# Selection of a crystal by formation energy from crystals that contain platinum

This search looked for a crystal among 11 crystals that contain platinum whose formation energy came to −0.61 eV/atom within 0.06 eV/atom, calculating each candidate in turn with PBE+U in VASP. The following table gives the volume per atom of the candidates, as found in earlier calculations.

| candidate | structure | volume per atom (Å³) |
|---|---|---|
| GdPt3Ge | P4/nmm | 18.88 |
| LiNiPtF6 | P4_2nm | 11.92 |
| Eu3Tb5In2Pt2 | F-43m | 29.20 |
| Gd2InPt2 | Pbam | 23.48 |
| EuInPt | Pnma | 24.54 |
| MnPtBiO5 | P-1 | 14.17 |
| GdPt2C | P6_222 | 16.70 |
| Ba2VPtO6 | Fm-3m | 13.24 |
| NaCoPtF6 | P4_2nm | 13.43 |
| EuAl2In2Pt4 | P6_3/mmc | 20.14 |
| EuPt5Sn | R-3 | 19.13 |

Earlier results for crystals that contain platinum had shown that those with a larger volume per atom mostly had a higher formation energy. This guided the choice of candidates.

First, LiNiPtF6 was calculated, giving −2.13 eV/atom. A result that low called for a larger volume per atom. The next candidate, Gd2InPt2, with a volume per atom of 23.48 Å³, gave −0.99 eV/atom. A linear estimate through the last two results suggested a volume per atom near 27.33 Å³. The nearest remaining candidate, Eu3Tb5In2Pt2 at 29.20 Å³, yielded −0.62 eV/atom. The result matched the target of −0.61 eV/atom within the tolerance, so this crystal was the one sought.